At which strain along [001] under uniaxial stress does the volume per atom of Si2GeSnC2 (Cm) equal 14.961 Å³, within 0.007 Å³? Calculations with PET-OMAD-S in UPET settle it. Settings are fixed in advance. They are -3, -2, -1 and 0 %, and runs are possible at these only.

The search starts at 0 %. The result is 15.001 Å³. The value so far is too high. It is known that stretching a crystal usually gives it more volume. The next setting is therefore -2 %. It gives 14.914 Å³. The last two runs suggest, on a straight line, a setting of about -0.9 %. The nearest available one is -1 %. At -1 %, the value is 14.964 Å³. The result meets the target of 14.961 Å³ within the tolerance. The search stops after three runs.